The search covers 12 crystals of space group P3m1, of which one with a minimum direct gap of 2.5 eV, to within 0.1 eV, is required. Each candidate is calculated individually with HSE06@PBE in GPAW 26.7.0. The geometries were not optimised in this step, having previously been relaxed with PBE. Known values of the mean atomic mass for all candidates are collected in the table below.

```
candidate   mean atomic mass (u)
GePb2SeS2                 105.02
ZnCd2TeSe2                 95.96
Ca2Zn2SeS3                 48.26
Cd3SeS2                    80.05
Zn3HgTe4                  113.39
Zn3HgSe4                   89.08
CaZn2HgS4                  62.46
Al3InN4                    31.47
ZrZnSeC                    61.90
MgZn3Se4                   67.04
RbAgGeF6                   42.22
Zn3CdTe4                  102.37
```

Earlier results for crystals of space group P3m1 show that those with a higher mean atomic mass mostly have a smaller minimum direct gap, and this guides the choice of candidates.

The search begins with Zn3CdTe4, whose minimum direct gap is calculated to be 1.5 eV.

This result is too low, so a crystal with a lower mean atomic mass is taken next: Cd3SeS2, with a mean atomic mass of 80.05 u. It gives 1.5 eV.

To raise the result, the search moves to a lower mean atomic mass, selecting ZrZnSeC (61.90 u). The value obtained is 1.3 eV.

The outcome for ZrZnSeC runs against the guiding tendency and takes the value further from the target. The mean atomic mass is therefore an imperfect guide, and the search goes on. Since the value falls short of the target, the next candidate should have a lower mean atomic mass. The choice falls on RbAgGeF6 (42.22 u), which gives 5.1 eV.

Since the value exceeds the target, the next candidate should have a higher mean atomic mass. The choice falls on Ca2Zn2SeS3 (48.26 u), which gives 2.5 eV.

After five runs, Ca2Zn2SeS3 is found to meet the target, with 2.5 eV.